# Search over biaxial strain in the (110) plane for a specified minimum direct gap of InBN2 (P-4m2)

The question is at which biaxial strain in the (110) plane the minimum direct gap of InBN2 (P-4m2) reaches 1.582 eV, within 0.008 eV. Calculations with mBJ in VASP are used to answer it. Prior to these calculations, all structures had been relaxed using PBEsol. It should be recorded that runs were possible at -1, -0.5, 0, +0.5 and +1 % and at no other settings.

The initial run at -0.5 % returned 1.676 eV. As the value is too high and the direction is not yet known, a second point was calculated at +0.5 %. The result was 1.586 eV. This result falls within the accepted tolerance around the target of 1.582 eV. No further setting was tested.